**On the choice of biaxial strain in the (100) plane for a specified mean nearest-neighbour distance in GeSnO4 (P2/c)**

For GeSnO4 (P2/c), the biaxial strain in the (100) plane is sought at which the mean nearest-neighbour distance equals 1.8986 Å within a tolerance of 0.0020 Å. The calculations use PET-OMAD-S in UPET 0.3.1. At settings other than -3.6, -2.4, -1.2 and 0 %, no runs could be done.

The first run, at 0 %, gives 1.9109 Å. It is known that stretching a crystal usually moves its atoms apart. With the current value too high, the search therefore moves to -2.4 %, where the result is 1.8930 Å. By a linear estimate based on the last two runs, the target lies at about -1.6 %. The next run is therefore at -1.2 %, with the result 1.9017 Å. The target of 1.8986 Å falls between the results for -2.4 % and -1.2 %, two adjacent settings, and outside the tolerance of both. The result for -1.2 %, 1.9017 Å, is the closer. Connecting the two results by a straight line gives about -1.6 % as the point where the target is reached.